Using HSE06 in PySCF, I searched for the pressure at which the calculated minimum direct gap of In4Se3S (R3m) equals 0.80 eV to within 0.02 eV. I took the crystal structures from earlier relaxations performed with PBE+D3(BJ). Calculations can be carried out only at the following settings: 0, 1, 2 and 4 GPa.

The first run, at 4 GPa, gave 1.07 eV. Starting from an extreme setting gave a value that was too high. With every remaining setting on one side, 1 GPa was tried next, and the result was 0.80 eV. This lies within the tolerance around the target of 0.80 eV, so I ended the search after two runs.